Which of 12 crystals that contain chlorine has an effective hole mass of 1.50 mₑ, within 0.04 mₑ? We calculated the effective hole mass with LDA in FLEUR, one candidate at a time. The structures used here had been relaxed with PBE+D3(BJ). For each candidate, the minimum direct gap is known from earlier calculations, as shown in the following table.

<table>
<tr><th>candidate</th><th>structure</th><th>minimum direct gap (eV)</th></tr>
<tr><td>CdHgCl4</td><td>C2/m</td><td>2.312</td></tr>
<tr><td>CaCl2</td><td>R-3m</td><td>5.120</td></tr>
<tr><td>Bi2SCl2O</td><td>P-4m2</td><td>1.441</td></tr>
<tr><td>MgCdCl4</td><td>C2/m</td><td>3.772</td></tr>
<tr><td>CuSbPCl</td><td>P3m1</td><td>0.778</td></tr>
<tr><td>ScCl3</td><td>R-3</td><td>3.674</td></tr>
<tr><td>Ag4I2BrCl</td><td>I4mm</td><td>0.795</td></tr>
<tr><td>BiClO</td><td>P4/nmm</td><td>2.833</td></tr>
<tr><td>Zr2BrN2Cl</td><td>R3m</td><td>2.015</td></tr>
<tr><td>ZrNCl</td><td>R-3m</td><td>2.068</td></tr>
<tr><td>AlCl3</td><td>C2/m</td><td>4.969</td></tr>
<tr><td>HfNCl</td><td>R-3m</td><td>2.418</td></tr>
</table>

We guided the choice by a trend seen in earlier results for crystals that contain chlorine. Those with a larger minimum direct gap mostly show a larger effective hole mass.

HfNCl was calculated first. It gives 0.98 mₑ. To raise the result, we chose AlCl3, whose minimum direct gap is larger (4.969 eV). This gives 1.51 mₑ. This crystal meets the target of 1.50 mₑ, and the search ends.